We want the Grüneisen parameter of NbAs (I4_1md) to come to 1.394, give or take 0.004, and we look for the pressure that does this. Each run is a PBEsol calculation in VASP. We can only run the calculation at the following settings: 0, 2.5, 5 and 10 GPa.

The starting run at 0 GPa comes out at 1.482.

With the first run at one end of the range giving too high a value, the search can only continue toward the other end. The next step is 5 GPa, which yields 1.435.

From the last two runs, a straight line suggests 9.4 GPa. We take the nearest available setting, 10 GPa, and obtain 1.394.

This matches the target of 1.394 within the tolerance, so the search stops after three runs.